The density of Sr2ZrSnO6 (I4/m) as a function of strain along [001] under uniaxial stress: work so far

At which strain along [001] under uniaxial stress does Sr2ZrSnO6 (I4/m) reach a density of 6.036 g/cm³, within 0.004 g/cm³? We settle this with LDA calculations done in SIESTA. The available settings are -1.6, -0.8, 0, +0.8 and +1.6 %, and any answer must come from this list.

The first run, at 0 %, gives 6.056 g/cm³. Our current value was too high. Physics helps here: stretching a crystal usually lowers its density. That fixes the side of the next setting, +1.6 %, and the run there gave 6.016 g/cm³.

The last two runs define a straight line that crosses the target at about +0.80 %. At +0.8 %, the closest setting we can use, the result is 6.036 g/cm³. This result is inside the tolerance, so the search is complete.